## Setting the thickness of a film with (110) faces for a target mean nearest-neighbour distance in BN (zinc blende)

The task is to find the thickness of a film with (110) faces at which BN (zinc blende) has a mean nearest-neighbour distance of 1.5197 Å, within 0.0020 Å. Calculations with PET-MAD-S 1.6, run in UPET, provide the answer. The available runs cover 3.8, 6.4, 9 and 11.5 Å and nothing in between.

A first run at 11.5 Å returns 1.5262 Å.

An extreme setting was tried first, and the result was too high. The settings on the far side of it do not exist, so the search turns to 9 Å. This run gives 1.5184 Å. The value meets the target of 1.5197 Å within the tolerance. The search is complete after two runs.